At what share of Al replaced by Ga does the Young's modulus of Sc4Al3InN8 (P2/m) come to 376.61 GPa, give or take 3.00 GPa? This search answers the question with PBEsol calculations run in the unnamed plane-wave code. Runs are available at 0, 33.3, 66.7 and 100 % and at no other settings.

At 66.7 %, the starting point, the calculation yields 329.17 GPa. The result is too low, but a single run says nothing about which way to go. A second run at 0 % gives 377.14 GPa. This is within the tolerance, so the search is complete. By interpolation, the setting for exactly 376.61 GPa lies at about 0.7 %.